**The effective hole mass of crystals that contain yttrium and the search for a target value**

The task was to find which of 10 crystals that contain yttrium had an effective hole mass of 0.78 mₑ, within 0.02 mₑ. The effective hole mass was calculated with optB88-vdW in CP2K for one candidate at a time.

From earlier calculations, the minimum direct gap of every candidate was already known. These values are listed below.

\begin{tabular}{lrr}
\hline
candidate & structure & minimum direct gap (eV) \\
\hline
YScAl2N4 & P2/m & 0.80 \\
YPS4 & I-4 & 2.05 \\
Na2YAuCl6 & Fm-3m & 2.32 \\
YScGaN3 & Imm2 & 1.65 \\
Y2CdS4 & spinel & 1.11 \\
YSc2AlN4 & Pmmm & 0.40 \\
YGaN2 & P-4m2 & 1.62 \\
LiYI2F2 & R3m & 1.36 \\
CaYScTe2Se2 & P2/m & 0.65 \\
CsYS2 & R-3m & 2.80 \\
\hline
\end{tabular}

For crystals that contain yttrium, earlier results had shown that a larger minimum direct gap mostly went with a larger effective hole mass. The next candidate was chosen with this in mind. First, YScAl2N4 was calculated, giving an effective hole mass of 0.47 mₑ. This was too low, so a crystal with a larger minimum direct gap was chosen next: YGaN2, whose minimum direct gap was 1.62 eV. It gave 1.51 mₑ. A linear estimate based on the last two results gave a minimum direct gap of about 1.04 eV. The closest remaining candidate, Y2CdS4 at 1.11 eV, gave 0.51 mₑ. The last two results, joined by a straight line, pointed to a minimum direct gap of about 1.25 eV. The next candidate was therefore LiYI2F2, with 1.36 eV, and it gave 0.78 mₑ. This was the crystal that was being looked for, so the search ended.